Search over biaxial strain in the (100) plane for a set mean nearest-neighbour distance of SnO2 (rutile)

The question is which biaxial strain in the (100) plane brings the mean nearest-neighbour distance of SnO2 (rutile) to 2.0721 Å, within 0.0010 Å. Calculations with MACE-MPA-0 in MACE 0.3.16 answer it. Runs are possible only at -2.25, -1.5, -0.75 and 0 %.

Run one is at 0 %. It gives 2.0861 Å. So far the result is too high. Since stretching a crystal usually moves its atoms apart, the next setting is −0.75 %. It gave 2.0790 Å. The linear estimate from the last two runs is about −1.48 %. The closest setting on offer is −1.5 %. The result is 2.0722 Å. This is within the tolerance. The search ends.